# Choosing the biaxial strain in the (0001) plane for MoTeSe (P-6m2) to reach a set volume per atom

Which biaxial strain in the (0001) plane gives MoTeSe (P-6m2) a volume per atom of 23.643 Å³, within 0.080 Å³? To find out, we ran rev-vdW-DF2 calculations in VASP at several settings. Only the settings -2.4, -1.2, 0, +1.2 and +2.4 % were available for the runs.

We begin at 0 %, which yields 22.800 Å³. Because stretching a crystal usually gives it more volume, a result that is too low tells us which side of the range to try next. We therefore choose +1.2 % and obtain 23.212 Å³. From a straight line through the latest two values, the target falls at roughly +2.5 %. Running the nearest setting, +2.4 %, gives 23.625 Å³. The result is close enough to the target of 23.643 Å³, and the search stops after three runs.

The table below lists all runs described above, in the order in which they were made.

```
strain (%)  volume per atom (Å³)
0                         22.800
1.2                       23.212
2.4                       23.625
```